## Which shear strain between [010] and [001] brings the mean nearest-neighbour distance of HfTiCo3Si3Ge (Pm) to a set value?

You vary the shear strain between [010] and [001] for HfTiCo3Si3Ge (Pm) until its mean nearest-neighbour distance comes to 2.390 Å within 0.001 Å. The calculations run in VASP 6.6.1 with PBE. You can run the calculation only at 0, +2.25, +4.5 and +6.75 %.

The first run, at 0 %, gives 2.393 Å. The first value is too high, and the setting behind it already lies at the edge of the range. The remaining candidates all lie on one side, and +2.25 % comes next. It yields 2.390 Å. This lies within the tolerance, so the search stops.